Search for a target formation energy among crystals of space group P3m1 that contain sulfur

We search 10 crystals of space group P3m1 that contain sulfur for a formation energy of −0.612 eV/atom, within 0.006 eV/atom, calculating one candidate at a time with PBE+D3(BJ) in Quantum ESPRESSO.

The known mean atomic mass of the candidates is as follows.

| candidate | mean atomic mass (u) |
|---|---|
| Al4TeSeS2 | 47.33 |
| Al8Te2Se3S3 | 50.26 |
| In4Se3S | 91.03 |
| GaIn3Se3S | 85.39 |
| GaIn5Se5S | 89.23 |
| BiAsS2 | 87.01 |
| Ga4TeSeS2 | 68.70 |
| Sn4SeS7 | 64.85 |
| Al4Se3S | 47.11 |
| Ga4Se3S | 68.48 |

Since earlier results for crystals of space group P3m1 that contain sulfur mostly pair a higher mean atomic mass with a higher formation energy, the candidates are chosen accordingly. A first calculation for Al4Se3S gives −0.714 eV/atom. Being below the target, this calls for a higher mean atomic mass. Sn4SeS7, at 64.85 u, gives −0.517 eV/atom. The result exceeds the target. The next candidate therefore has a lower mean atomic mass: Al8Te2Se3S3 (50.26 u), which gives −0.616 eV/atom. This crystal meets the target of −0.612 eV/atom within the tolerance, and the search stops.